Finding the share of Sr replaced by Ba that gives SrS (rock salt) a chosen band gap

For SrS (rock salt), we look for the share of Sr replaced by Ba that gives a band gap of 2.31 eV, accepting a deviation of 0.02 eV. The runs are done with GPAW 26.7.0 at the PBE level. Keep in mind that calculations are possible at 0, 25, 75 and 100 % and at no other settings.

At 100 %, the first calculation gives 2.17 eV. The first run used a setting at one end of the available range, and its result came out too low. Only settings on one side are left to try, so the next run uses 25 %. It gives 2.36 eV. The runs at 25 % and 100 % lie on either side of the target. A run at 75 %, between them, gives 2.24 eV. Result of the search: no setting found. Neighbouring settings 25 % and 75 % give values on either side of the target of 2.31 eV, and both are outside the tolerance. Closest setting: 25 %, at 2.36 eV. Linear estimate for the target: about 46 %.